Here we search for an effective electron mass of 2.07 mₑ, within 0.04 mₑ, among 14 crystals of four elements. Candidates are calculated one at a time with mBJ in VASP. The structures used here come from an earlier relaxation with r2SCAN. From earlier calculations we already know the band gap of every candidate. Here they are:

| candidate | structure | band gap (eV) |
|---|---|---|
| SiGe2Sn3N8 | Pm | 2.141 |
| Sc2InBN4 | P3m1 | 1.701 |
| BaSr2Zr3O9 | P4/mmm | 4.227 |
| Ag2GePbO4 | Ama2 | 2.194 |
| Si3GeSn2N8 | Pm | 2.838 |
| LuYSi2O7 | C2/c | 7.058 |
| Ba2ZrTiO6 | Fm-3m | 3.259 |
| AgHgSbS3 | Cc | 1.644 |
| BaTi2SnO6 | Amm2 | 1.968 |
| Al6Sb3As2P | Pm | 1.347 |
| MgZn2CdO4 | R3m | 1.950 |
| LaSc3Al4O12 | Im-3m | 2.428 |
| CaHfAl2O6 | I-42m | 4.736 |
| Zn2AlAuTe4 | I-42m | 1.679 |

For crystals of four elements, a larger band gap mostly goes with a larger effective electron mass, according to earlier results. This helps us decide which candidate to try.

The first candidate is Sc2InBN4, and its effective electron mass comes out as 0.36 mₑ.

We need a higher result, which points to a larger band gap. LuYSi2O7, with 7.058 eV, gives 2.08 mₑ.

This lies within the tolerance of the target, so we have found our crystal.